Sought here is a crystal among 11 crystals of three elements with an elastic constant C13 of 32 GPa, within 3 GPa. Values come from PET-OMat-S in UPET 0.3.1, one candidate at a time. Earlier calculations give the volume per atom of each candidate:

```
candidate,structure,volume per atom (Å³)
Na4HgSb2,R-3m,34.6
Ga7As3P4,R3m,22.1
NiPdGe4,R-3m,17.2
HgSnS2,P-4m2,30.7
In2Ni2Au,P3m1,17.4
W2MoO9,P4/mmm,14.2
ThRu2Si2,I4/mmm,17.4
HfTiRu3,P4mm,15.7
Al2NiCu,P4mm,13.0
Mn3NiAs,P4/mmm,17.5
Co3Ge2Se2,R-3m,15.1
```

The choice is guided by earlier results for crystals of three elements: where the volume per atom is larger, the elastic constant C13 is mostly lower. For NiPdGe4, the first candidate, the elastic constant C13 is 75 GPa. Since the result exceeds the target, Ga7As3P4 follows, with a larger volume per atom of 22.1 Å³, and yields 30 GPa. That matches the target of 32 GPa, so this is the crystal the search was looking for. Total: two runs.